# Crystals that contain scandium: selection by formation energy

The 12 crystals that contain scandium considered here are calculated one at a time with LDA in CP2K, until one gives a formation energy of -0.76 eV/atom within 0.10 eV/atom.

Earlier calculations give the mean nearest-neighbour distance of every candidate, as set out in the following table.

| candidate | structure | mean nearest-neighbour distance (Å) |
|---|---|---|
| Y2ScAlO6 | R-3 | 1.9613 |
| YSc4N5 | R-3m | 2.2459 |
| Sc4Te3 | R-3m | 2.8482 |
| ScInO3 | R32 | 2.0794 |
| Sc6VTe2 | P-62m | 2.7977 |
| ScCuAs2 | P4/nmm | 2.5802 |
| LaScZnO4 | I4mm | 1.9591 |
| Y2ScCu3O6 | C2/m | 1.8981 |
| Sc2AlN3 | P-3m1 | 2.1347 |
| Y2ScInN4 | P4mm | 2.2592 |
| ScGeBiTe4 | I-4m2 | 2.8953 |
| ScBSb2 | P3m1 | 2.3819 |

Among crystals that contain scandium, a larger mean nearest-neighbour distance has mostly gone with a higher formation energy in earlier results, and the choice is guided by this. The first calculation, for Sc2AlN3, yields -2.10 eV/atom. The value lies below the target, so ScCuAs2, whose mean nearest-neighbour distance of 2.5802 Å is larger, is calculated next, giving -0.80 eV/atom. The result falls within the tolerance of the target, so this is the crystal being sought.